This part asks at which biaxial strain in the (0001) plane the maximum atomic spin moment of LaFe3Sn2 (P6/mmm) comes to 2.31 μB, with a tolerance of 0.01 μB. To answer this, calculations were run with PBE in FLEUR. It should be kept in mind that runs are possible only at -0.8, 0, +0.8 and +1.6 %.

The search starts at 0 %, where the result is 2.36 μB. So far the value is too high, and one run cannot tell which way to go. The second run, at +0.8 %, gives 2.39 μB. Following a straight line through the last two points, the target should be reached at about -1.33 %. At -0.8 %, the closest setting available, the result is 2.31 μB. With this value inside the tolerance, the search is finished.

For reference, the runs described so far are summarised below in the order in which they were done.

| strain (%) | max. spin moment of an atom (μB) |
|---|---|
| 0 | 2.36 |
| 0.8 | 2.39 |
| -0.8 | 2.31 |